For a set of 9 crystals of space group P-6m2, a candidate with an elastic constant C13 of 93 GPa, within 5 GPa, was sought. The calculations were performed with the unnamed code and PBEsol, one candidate at a time.

Earlier calculations provide the mean nearest-neighbour distance for every candidate. These values are given below.

```
candidate   mean nearest-neighbour distance (Å)
TiW2CN2                                   2.153
NbW2CN2                                   2.183
AlGaIn2O6                                 1.963
ZrHfNb2N4                                 2.212
TiNbAlC                                   2.303
Cu2AgSn                                   2.517
AlGaIn2Se6                                2.565
AlGaIn2S6                                 2.429
La6InAg                                   3.301
```

For crystals of space group P-6m2, earlier results indicate that the elastic constant C13 is mostly lower when the mean nearest-neighbour distance is larger. This relation was applied in selecting the candidates. The calculation for AlGaIn2Se6, chosen as the first candidate, yielded 36 GPa. This result is too low, so a crystal with a smaller mean nearest-neighbour distance was chosen next: ZrHfNb2N4, whose mean nearest-neighbour distance is 2.212 Å. It gave 162 GPa. A straight line through the last two results put the target at a mean nearest-neighbour distance of about 2.405 Å. Of the candidates left, AlGaIn2S6 came nearest, at 2.429 Å, and gave 48 GPa. Fitting a straight line to the last two results pointed to a mean nearest-neighbour distance of about 2.343 Å. Next was TiNbAlC, with 2.303 Å, the nearest available. Result: 96 GPa. Since this result lies within the tolerance, the search was concluded with this crystal.